For YSn3 (Fm-3m), which pressure brings the volume per atom to 25.31 Å³, within 0.06 Å³? Each trial is a PBEsol calculation in GPAW. The available settings are 0, 1, 2 and 3 GPa. There are no runs at any other setting.

First run, at 0 GPa: 26.50 Å³. The value so far is too high. Since pressure lowers the volume per atom, the next setting to try is 2 GPa, on the side that this points to. It gives 25.69 Å³.

On a straight line through the last two results, the target sits at about 2.9 GPa. At 3 GPa, the nearest setting, we get 25.32 Å³. This lies within the tolerance of the target, and the search is done.

All runs so far, in the sequence in which they were made, are collected below.

| pressure (GPa) | volume per atom (Å³) |
|---|---|
| 0 | 26.50 |
| 2 | 25.69 |
| 3 | 25.32 |